Using PBEsol in VASP, we calculate the band gap of 11 crystals of space group P-43m that contain lead one at a time until we find one that reaches 0.793 eV within 0.040 eV.

From earlier calculations we already know the volume per atom of each candidate, as listed in the following table.

| candidate | volume per atom (Å³) |
|---|---|
| Zn3PbTe4 | 32.2 |
| Nb4Co4SnPb3 | 17.6 |
| Ti4Pt4SnPb3 | 20.2 |
| Nb4Co4Sn3Pb | 17.2 |
| HgPb3Se4 | 36.4 |
| Ti4Pt4Sn3Pb | 19.7 |
| Hf4Ni4SiPb3 | 18.2 |
| Li3GaPbTe4 | 30.4 |
| Hg3PbTe4 | 37.6 |
| VHgPb3P4 | 26.7 |
| Cd3PbTe4 | 37.2 |

Since earlier results for crystals of space group P-43m that contain lead mostly pair a larger volume per atom with a smaller band gap, we can use the volume per atom to steer the search among these candidates.

Beginning with VHgPb3P4, we find a band gap of 0.000 eV. To raise the result, a candidate with a smaller volume per atom is selected: Nb4Co4Sn3Pb (17.2 Å³), giving 0.994 eV. If we draw a straight line through the last two results, the target falls at a volume per atom of roughly 19.1 Å³. The closest remaining candidate is Ti4Pt4Sn3Pb, at 19.7 Å³, which yields 0.775 eV. That falls within the tolerance, so the search ends here with this crystal after three runs.